# Finding the shear strain between [100] and [010] that gives ZrHfTi2Ir4Si4 (Pm) a target mean nearest-neighbour distance

Goal: a mean nearest-neighbour distance of 2.507 Å (tolerance 0.001 Å) for ZrHfTi2Ir4Si4 (Pm), by adjusting the shear strain between [100] and [010]. Method: PET-MAD-S 1.6 in UPET. I can only run calculations at the following settings: 0, +1.5, +3 and +4.5 %.

Starting point: +4.5 %, result 2.498 Å.

Because the first result was too low at the extreme setting, only one side of the range is left to search. I took +3 % next and obtained 2.507 Å. The result lies within the tolerance of the target, so no further runs are needed.